## On the pressure needed for a given lattice parameter a in CuO (P6_3/mmc)

For CuO (P6_3/mmc), the aim is a lattice parameter a of 3.2004 Å, within 0.0006 Å, and the pressure needed for it is sought through calculations with PBE+D3(BJ) in VASP. Runs could be performed at 0, 1.5, 3 and 4.5 GPa and at no other settings.

The first run, at 0 GPa, gives 3.2050 Å.

Here the value was too high, and pressure usually shortens the lattice parameters. The next setting chosen on that basis was 3 GPa, giving 3.1986 Å.

On a straight line through the two latest results, the target falls at about 2.2 GPa, and the run at 1.5 GPa, the nearest available setting, gives 3.2017 Å.

For the neighbouring settings 1.5 GPa and 3 GPa, the results fall on either side of 3.2004 Å and both lie outside the tolerance. 1.5 GPa is the closer, with 3.2017 Å. A straight line between the two results meets the target at about 2.1 GPa.